### In-plane stress of Na2LiSbO4 (P-6m2) as a function of biaxial strain in the (0001) plane

Calculations with MACE-MPA-0 in MACE are used to find the biaxial strain in the (0001) plane that brings the in-plane stress of Na2LiSbO4 (P-6m2) to -1.78 GPa within 0.20 GPa. Calculations are available only at the following settings: -1, -0.5, +0.5 and +1 %.

At +0.5 %, the initial run gives 0.81 GPa. With the result too high, the next setting is chosen on the side indicated by physics: more stretching needs more tensile stress. The run at -1 % returns -1.81 GPa. The result is close enough to the target, and the search stops after two runs. If interpolated between the runs, exactly -1.78 GPa would correspond to approximately -0.983 %.